For KH (rock salt), we look for the share of K replaced by Na that gives a Debye temperature of 483.82 K within 20.00 K. The Debye temperature is calculated with PBEsol, using SIESTA. The available settings are 0, 25, 50, 75 and 100 %. Values between them cannot be run.

We start at 100 %. The result is 523.77 K. The result of the first run, made at the edge of the range of settings, was above the target. This leaves settings on one side only. Of these, 50 % is run next, with the result 381.84 K.

A straight line through the last two runs reaches the target at about 86 %. The nearest available setting is 75 %, and it gives 439.02 K. Settings 75 % and 100 % bracket the target of 483.82 K, yet both results lie outside the tolerance, and no setting exists between them. The best available result is therefore 523.77 K, obtained with 100 %. Drawing a straight line between the two results gives about 88 % as the point where the target would be reached.